We search 11 crystals of space group P3m1 for one with a mean nearest-neighbour distance of 2.59 Å, give or take 0.03 Å, running PBEsol in VASP for one candidate at a time.

Known beforehand for all candidates, the mean atomic mass is:

| candidate | mean atomic mass (u) |
|---|---|
| Al4In2AsP5 | 47.28 |
| ZnHgS2 | 82.52 |
| AlSbAs2 | 74.65 |
| MgZn8CdO10 | 40.99 |
| Cs2Rb2CuIrC4 | 74.06 |
| Ti3Cu5Mo2 | 65.32 |
| MgCuNF | 30.21 |
| MnFeCo | 56.57 |
| InCu | 89.18 |
| Zn3Cd3TeS5 | 68.44 |
| NbSiC2 | 36.25 |

Earlier results for crystals of space group P3m1 show that those with a higher mean atomic mass mostly have a larger mean nearest-neighbour distance. This guides the choice of candidates.

We begin the search at Al4In2AsP5, which yields 2.41 Å.

Below target, so a higher mean atomic mass is next: MnFeCo (56.57 u) gives 2.40 Å.

MnFeCo goes the wrong way despite its mean atomic mass. The mean atomic mass alone does not decide the outcome, and the search goes on. We need a higher value and turn to Zn3Cd3TeS5, with a higher mean atomic mass of 68.44 u. It returns 2.42 Å.

That is too low, so we move to a crystal with a higher mean atomic mass: ZnHgS2, at 82.52 u. It gives 2.38 Å.

Against expectation, ZnHgS2 takes us further from the target. Clearly the mean atomic mass is not the only factor. We carry on. Since the value is too low, we try InCu, which has a higher mean atomic mass (89.18 u). Result: 2.59 Å.

This crystal fits 2.59 Å, so the search closes after five runs.